### Searching among crystals that contain tungsten for a target maximum zone-centre phonon frequency without LO shift

Which of 12 crystals that contain tungsten has a maximum zone-centre phonon frequency without LO shift of 234.8 cm⁻¹, within 20.0 cm⁻¹? To find out, the maximum zone-centre phonon frequency without LO shift was calculated for one candidate after another with PBEsol in the unnamed code.

The following table shows the mean nearest-neighbour distance of each candidate, which was obtained in earlier calculations.

| candidate | structure | mean nearest-neighbour distance (Å) |
|---|---|---|
| TaW3Mo | Fmm2 | 2.7210 |
| K3W4O12 | Im-3m | 2.0685 |
| ZrTiW2N4 | I-4m2 | 2.1395 |
| TaWMoN3 | P3m1 | 2.1741 |
| CuIr2W | P4/mmm | 2.6443 |
| ZrWTe2Se2 | P2/m | 2.6414 |
| TiAlWC | P-3m1 | 2.2654 |
| VWO4 | I-4m2 | 1.9312 |
| Ta3Al2W3 | R32 | 2.5946 |
| TaWMo2As4 | Pmm2 | 2.5448 |
| TiWC | Cmmm | 2.0589 |
| NbAlW | P-6m2 | 2.6670 |

Earlier results for crystals that contain tungsten show that those with a larger mean nearest-neighbour distance mostly have a lower maximum zone-centre phonon frequency without LO shift, and this was used to guide the choice of candidates.

The calculation for TiWC, the first candidate, gives 815.8 cm⁻¹.

Since the result is too high, I moved to TaW3Mo, whose mean nearest-neighbour distance is larger at 2.7210 Å, and this gives 236.9 cm⁻¹.

The result is within the tolerance of the target, which means this is the crystal being looked for. The search took two runs.